Among 14 crystals of space group Pm-3m that contain fluorine, the search looks for a Young's modulus of 64.42 GPa, within 2.00 GPa. Each candidate is calculated in turn with PET-MAD-S 1.6 in UPET.

Earlier calculations give the following formation energy for the candidates.

| candidate | formation energy (eV/atom) |
|---|---|
| Ca3PbF8 | -3.832 |
| Na4H3F | -0.945 |
| Sr3CdF8 | -3.820 |
| CsK3F4 | -2.888 |
| BaSr3F8 | -4.250 |
| Ca3PF3 | -2.884 |
| CaPb3F8 | -2.999 |
| Ca3AsF3 | -2.820 |
| CsRb3F4 | -2.878 |
| SnPb3F8 | -2.524 |
| SrCd3F8 | -2.942 |
| Cs3RbF4 | -2.871 |
| Sn3PbF8 | -2.378 |
| Ba3CdF8 | -3.744 |

Guide for crystals of space group Pm-3m that contain fluorine, from earlier results: a higher formation energy mostly comes with a lower Young's modulus.

Sr3CdF8 is run first and yields 83.92 GPa. Above the target. A higher formation energy is tried with CaPb3F8 (-2.999 eV/atom), which gives 75.76 GPa. Too high. Next comes SnPb3F8, with a higher formation energy of -2.524 eV/atom, giving 64.17 GPa. With this result the search is complete: this crystal meets 64.42 GPa.